We want the share of Mg replaced by Cd that brings the lattice parameter a of MgAg (CsCl type) to 3.2891 Å, with a tolerance of 0.0010 Å. To find it, we run calculations with PBEsol in VASP at several settings. The available settings are limited to 0, 25, 75 and 100 %.

Our first try is at 100 %, and it comes out at 3.3118 Å. We began at one end of the range and got a value above the target. The search can only continue in one direction now. Trying 75 % gives 3.3040 Å. Using a linear estimate through the last two points gives about 27 %. The nearest setting is 25 %, and there the value is 3.2888 Å. That is within the tolerance of the target, so no further runs are needed.